We seek the biaxial strain in the (0001) plane at which GeBi4Te7 (P-3m1) has a minimum direct gap of 0.24 eV, within 0.01 eV. The answer comes from rev-vdW-DF2 calculations in Quantum ESPRESSO. We can compute results at 0, +1, +2 and +3 %, and at no other setting.

First, a run at 0 %. It gives 0.40 eV. The search started from an extreme setting. That run gave a value that was too high. All remaining settings therefore lie on one side. The next choice was +1 %, which gave 0.34 eV. The last two runs suggest, on a straight line, about +2.7 %. So the next run is at +3 %, the nearest setting. It gives 0.24 eV. This meets the target of 0.24 eV within the tolerance. The search ends after three runs.